Which of 13 crystals that contain tantalum has a formation energy of -0.87 eV/atom, within 0.10 eV/atom? We calculated the formation energy with HSE06 in the unnamed code, one candidate at a time.

The following table gives the mean nearest-neighbour distance of the candidates, taken from earlier calculations.

```
candidate    structure  mean nearest-neighbour distance (Å)
HfTaGe          I4/mmm                                 2.76
TaNbW2         Heusler                                 2.79
Ta2NbCN2            Pm                                 2.08
YTaO4           Cmc2_1                                 1.99
Rb2KTaNb2O9       P3m1                                 2.06
TaAl3           I4/mmm                                 2.71
TaWN2             P3m1                                 1.95
TaNb2W5         I4/mmm                                 2.77
ScTaO4            P2/c                                 1.95
Ba2ZrTaO6        Fm-3m                                 2.21
TaMoN2            Pmma                                 2.17
LaTaO4          Cmc2_1                                 2.02
Ta2WMo         Heusler                                 2.78
```

The choice of candidates was guided by earlier results for crystals that contain tantalum, in which a larger mean nearest-neighbour distance mostly goes with a higher formation energy. The first candidate, TaNbW2, gives a formation energy of -0.07 eV/atom. The value lies above the target. The next candidate, TaAl3, has a smaller mean nearest-neighbour distance of 2.71 Å and gives -0.40 eV/atom. As the result exceeds the target, we turned to a crystal with a smaller mean nearest-neighbour distance, namely Ba2ZrTaO6 (2.21 Å), which yields -3.17 eV/atom. The search concluded without a match. On the basis of the results obtained and the rule that guided the selection, the desired crystal should have a mean nearest-neighbour distance between 2.21 Å and 2.71 Å, but none of the untried candidates falls within this interval. The closest result was that of TaAl3, at -0.40 eV/atom.